# Searching crystals that contain titanium for a target Young's modulus

We look for a Young's modulus of 302 GPa, within 10 GPa, among 15 crystals that contain titanium. One crystal is calculated at a time. The method is PET-OMAD-S, and the program is UPET. Earlier calculations give the formation energy for every candidate. They are listed here.

| candidate | formation energy (eV/atom) |
|---|---|
| ZrHfTi2Nb2N6 (P3m1) | -1.69 |
| TiPdSi2 (Pmc2_1) | -0.56 |
| ZrTiTa2W2 (Pmma) | 0.17 |
| TiCuRuW (P4mm) | -0.08 |
| TiNb7N8 (Cmmm) | -1.28 |
| Rb4TiSe4 (P-43m) | -1.16 |
| TiAlN2 (P-4m2) | -1.35 |
| Sc2TiB6 (R-3m) | -0.97 |
| TiOs (CsCl type) | -0.68 |
| TiTaNbCN2 (Pm) | -1.03 |
| ScTi6Mo (P-6m2) | 0.10 |
| HfTiC2 (Pmmn) | -0.92 |
| TiVWSi6 (P2) | -0.56 |
| Zr3Hf2TiN6 (P3m1) | -1.95 |
| Ti2GaSi (P6_3/mmc) | -0.33 |

Among crystals that contain titanium, a higher formation energy usually goes with a lower Young's modulus. The search uses this to pick the next candidate.

1. The search starts with HfTiC2. The result is 402 GPa.
2. The value exceeds the target. The search moves to a higher formation energy. TiVWSi6 has -0.56 eV/atom and gives 309 GPa.

The search is complete after two runs. This crystal meets the target.